Finding the pressure that sets the maximum zone-centre phonon frequency without LO shift of AlAgAs2P2 (C2)

Calculations with PBEsol in VASP are used to locate the pressure at which the maximum zone-centre phonon frequency without LO shift of AlAgAs2P2 (C2) equals 398.18 cm⁻¹ to within 0.60 cm⁻¹. Runs are available only at 0, 0.5, 1 and 1.5 GPa.

The search starts at 0 GPa, where the value is 394.42 cm⁻¹.
The first result, obtained at the outermost setting, is under the target. All remaining settings therefore lie in one direction, and the next run, with 0.5 GPa, gives 398.13 cm⁻¹.
The search is complete after two runs, since this value is within the tolerance.